### Search for the biaxial strain in the (001) plane that yields a specified c-axis product of resistivity and mean free path in NbSiAs (P4/nmm)

Runs at different values of the biaxial strain in the (001) plane were performed with PBEsol in VASP 6.6.1 in order to bring the c-axis product of resistivity and mean free path of NbSiAs (P4/nmm) to 66.208 ×10⁻¹⁶ Ω m², within 2.000 ×10⁻¹⁶ Ω m². Only the settings -2, -1, 0 and +2 % could be sampled in the runs.

Starting at 0 %, the calculation yields 59.719 ×10⁻¹⁶ Ω m². The result falls short of the target. The direction of change cannot be inferred from one run alone, so a second run is made at −2 %. It gives 73.521 ×10⁻¹⁶ Ω m². Assuming a linear dependence between the last two points, the target would be reached at about −0.9 %. At −1 %, the nearest setting available, 65.947 ×10⁻¹⁶ Ω m² is obtained. The target of 66.208 ×10⁻¹⁶ Ω m² is met at −1 %, where 65.947 ×10⁻¹⁶ Ω m² is obtained.

In the following table, every run described above is reported in the order of execution.

| strain (%) | c-axis product of resistivity and mean free path (×10⁻¹⁶ Ω m²) |
|---|---|
| 0 | 59.719 |
| −2 | 73.521 |
| −1 | 65.947 |